Which biaxial strain in the (001) plane gives AlGa2N3 (I-4m2) the phonon-limited electron mobility at 300 K we want?

Calculations with PBEsol, run in Quantum ESPRESSO 7.5, are used here to find the biaxial strain in the (001) plane that brings the phonon-limited electron mobility at 300 K of AlGa2N3 (I-4m2) to 1209.75 cm²/(V s) within 5.00 cm²/(V s). The mobility also draws on other calculations: HSE06 bands from VASP, and GGA electron–phonon couplings from Quantum ESPRESSO. Not every setting is open to calculation. Runs can be carried out at -1, -0.5, 0, +0.5 and +1 % only.

The first run, at +1 %, gives 1264.44 cm²/(V s).
With the first run at a limit of the range and its value too high, the remaining candidates all lie on one side. Trying 0 % next gives 1212.31 cm²/(V s).
With that, the target of 1209.75 cm²/(V s) is met within the tolerance after two runs.